This search finds the share of S replaced by N for which the lattice parameter c of LaSO (Cmce) equals 5.7872 Å within 0.0040 Å. Calculations: PBEsol, Quantum ESPRESSO 7.5. We can only run the calculations at 0, 8.33, 12.5 and 25 %.

We start at 0 %. The result is 5.8691 Å.

The first run used an end setting and gave a value that was too high. Only settings on one side remain. The next is 12.5 %, which gives 5.8286 Å.

A straight line through the last two points gives about 25.3 %. The nearest available setting is 25 %. It yields 5.7883 Å.

That matches 5.7872 Å within the tolerance, and the search is done.